Task: find the strain along [1-100] under uniaxial stress that brings the volume per atom of SiO2 (P6_3/mmc) to 17.013 Å³ (tolerance 0.009 Å³). Method: PBEsol, program: VASP. Admissible settings: -3, -2, -1 and 0 %. No intermediate values can be computed.

Starting at 0 % gives 17.132 Å³. The value so far is too high. Since stretching a crystal usually gives it more volume, the next run uses -1 %. It gives 17.075 Å³. The linear estimate from the last two runs is about -2.1 %. The next run is at the nearest setting, -2 %, and gives 17.014 Å³. The result lies within the tolerance, and the search stops here, after three runs.